**Matching an effective electron mass within crystals that contain antimony**

Target: an effective electron mass of 0.641 mₑ ± 0.020 mₑ, among 12 crystals that contain antimony. Each effective electron mass is calculated individually with r2SCAN in the unnamed plane-wave code.

The band gap of each candidate is known from earlier calculations:

| candidate | structure | band gap (eV) |
|---|---|---|
| Li2TaSbO6 | R-3 | 3.78 |
| K2LiSbI6 | Fm-3m | 1.96 |
| NbAl2SbO8 | Cm | 3.76 |
| Al3SbAs2 | P3m1 | 1.08 |
| Tl2BiSbTe4 | C2/m | 0.47 |
| Al6SbAs3P2 | P3m1 | 0.82 |
| Ba2AgSbO6 | I4/m | 1.00 |
| Al3GaSb3P | R3m | 0.70 |
| Al4Sb3As | Amm2 | 0.88 |
| Ba2InSbO6 | P4/mmm | 0.44 |
| Ga6SbAs2P3 | Pm | 0.78 |
| Al5Ga2InSb4As4 | P1 | 0.32 |

In earlier results for crystals that contain antimony, the effective electron mass is mostly larger where the band gap is larger. The search relies on this within these crystals.

First, Tl2BiSbTe4 is calculated, giving an effective electron mass of 0.122 mₑ. The result is below the target. We move to a larger band gap and try Al3SbAs2 (1.08 eV), which gives 0.332 mₑ. A straight line through the two latest results suggests a band gap of about 1.98 eV. The next run is for K2LiSbI6, at 1.96 eV, and gives 0.362 mₑ. Too low. The next candidate, NbAl2SbO8, has a larger band gap of 3.76 eV and gives 0.635 mₑ. This crystal meets the target of 0.641 mₑ within tolerance, so the search stops.